The goal is a transverse speed of sound of 4.947 km/s, within 0.100 km/s, among 15 crystals of space group I4_1/amd. Each candidate is calculated in turn, using PET-OMat-S in UPET 0.3.1.

Known values of mean atomic mass for all candidates:

```
candidate  mean atomic mass (u)
ZrHfN2                     74.4
TaVC2                      64.0
ZrO2                       41.1
HfCuN2                     67.5
Si2Sn                      58.3
Ge                         72.6
HfZnN2                     68.0
YScN2                      40.5
MoB                        53.4
TiSiS4                     34.0
MnB                        32.9
WB                         97.3
SrSi2                      47.9
ScCd2                      89.9
SrAg2S2                    73.5
```

Guiding the search is a trend seen earlier in crystals of space group I4_1/amd, whose members with a higher mean atomic mass mostly show a lower transverse speed of sound.

Starting from ZrHfN2, the calculated transverse speed of sound is 3.579 km/s.

With the result too low, we turn to SrSi2, which has a lower mean atomic mass (47.9 u). Result: 3.193 km/s.

The rule of thumb fails for SrSi2, whose result moved away from the target. Mean atomic mass is not everything, so we keep going. Since the result falls short, the next pick has a lower mean atomic mass: MnB at 32.9 u, yielding 4.946 km/s.

That matches the target of 4.947 km/s, and the search among crystals stops here.